**Value of the biaxial strain in the (110) plane for a chosen volume per atom in AlGa2P3 (I-4m2)**

Which biaxial strain in the (110) plane gives AlGa2P3 (I-4m2) a volume per atom of 20.7 Å³, within 0.1 Å³? Runs with PBEsol in VASP settle the question. Calculations are available only at the following settings: -1, 0, +1 and +2 %.

The search begins at +1 %, with a result of 20.4 Å³.

The result is too low, and because stretching a crystal usually gives it more volume, the next setting is +2 %. It yields 20.6 Å³.

This is within the tolerance, which ends the search after two runs.